# Finding a crystal with a chosen longitudinal speed of sound among crystals that contain iron

The longitudinal speed of sound should be 7.444 km/s, within 0.090 km/s. Candidates: 12 crystals that contain iron, calculated in turn with SevenNet-l3i5 in SevenNet.

The candidates and their volumes per atom, as found in earlier calculations, are as follows.

| candidate | structure | volume per atom (Å³) |
|---|---|---|
| Fe3Rh3SiGe2 | P-6 | 14.22 |
| FeRu2Sn | Heusler | 14.76 |
| FeNiMo4B4 | C2/m | 10.41 |
| InFe6Si | R-3m | 12.51 |
| MnFe3CoPd3 | Pmm2 | 13.53 |
| FeCoPd2 | Pmmm | 13.42 |
| FeNi2Pt | P-6m2 | 12.59 |
| Fe3Si | Pm-3n | 11.34 |
| MnFe2NiB2 | Cmm2 | 9.10 |
| FeRhGe | P-62m | 14.45 |
| FeCoB2 | Amm2 | 7.87 |
| TaAlFe2 | Heusler | 12.88 |

The choice of candidates follows a trend seen earlier for crystals that contain iron. Those with a larger volume per atom mostly have a lower longitudinal speed of sound. The first candidate is FeNi2Pt. Its longitudinal speed of sound comes out as 4.526 km/s. Too low. FeCoB2, whose volume per atom is 7.87 Å³, is smaller in volume per atom and gives 7.500 km/s. This crystal is the one that was looked for, and the search ends.